# Search over biaxial strain in the (010) plane for a target minimum direct gap of Al3GaCd2S8 (C2)

Which biaxial strain in the (010) plane gives Al3GaCd2S8 (C2) a minimum direct gap of 2.706 eV within 0.020 eV? Calculations with r2SCAN in VASP answer this. No settings other than 0, +1.5, +3 and +4.5 % can be run.

A first calculation at 0 % returns 3.124 eV. Too high a value from the first run, made at the outermost setting, leaves one side to search. Running +3 % next yields 2.852 eV. A linear estimate from the last two points gives about +4.6 %. The closest setting available, +4.5 %, gives 2.701 eV. With the result this close to 2.706 eV, within the tolerance, no further runs are needed. The search took three runs.